The search seeks, among 14 crystals that contain iron, one with a density of 5.797 g/cm³ to within 0.200 g/cm³, calculating each candidate in turn with PET-OMat-S in UPET 0.3.1.

Each candidate's mean atomic mass, known in advance, is given below.

```json
[
  {"candidate": "Ce2AlFeO6", "structure": "P4/mmm", "mean atomic mass (u)": 45.91},
  {"candidate": "FeRh", "structure": "CsCl type", "mean atomic mass (u)": 79.38},
  {"candidate": "MnFe2Ni5Pd4", "structure": "Pmm2", "mean atomic mass (u)": 73.81},
  {"candidate": "Fe3CoNi8", "structure": "Pmmm", "mean atomic mass (u)": 58.00},
  {"candidate": "MnFe4Co6Ni5", "structure": "Fmmm", "mean atomic mass (u)": 57.84},
  {"candidate": "FeSiGe", "structure": "Ima2", "mean atomic mass (u)": 52.19},
  {"candidate": "FeP", "structure": "Pnma", "mean atomic mass (u)": 43.41},
  {"candidate": "BaYFe2O5", "structure": "P4/mmm", "mean atomic mass (u)": 46.44},
  {"candidate": "CaMnFeP2", "structure": "I-4m2", "mean atomic mass (u)": 42.56},
  {"candidate": "TaFePb2O6", "structure": "Fm-3m", "mean atomic mass (u)": 74.72},
  {"candidate": "Y2MnFePb2", "structure": "P-4m2", "mean atomic mass (u)": 117.17},
  {"candidate": "HfFe4W", "structure": "P6_3mc", "mean atomic mass (u)": 97.62},
  {"candidate": "FeCo2Pd2", "structure": "R3m", "mean atomic mass (u)": 77.31},
  {"candidate": "Mn2Fe5Co", "structure": "Amm2", "mean atomic mass (u)": 56.00}
]
```

The choice is guided by earlier results for crystals that contain iron, in which the density is mostly higher where the mean atomic mass is higher.

1. For FeSiGe, the first candidate, the density comes out as 6.438 g/cm³.
2. Too high, so the search turns to a lower mean atomic mass, choosing BaYFe2O5 (46.44 u), which gives 5.780 g/cm³.

The search ends here, as this crystal fulfils the requirement.